At what biaxial strain in the (010) plane does the density of W2MoN3 (Amm2) reach 14.464 g/cm³, within 0.050 g/cm³? We answer this with MACE-MPA-0 calculations in MACE. Pick from -3, -1.5, 0, +1.5 and +3 %. Those are the only settings we can run.

The first try is at -3 %, and it gives 14.663 g/cm³.
With the value too high, we look to what we know: stretching a crystal usually lowers its density. This points to -1.5 %, which gives 14.456 g/cm³.
The search ends here, after two runs, since this result meets the target within the tolerance.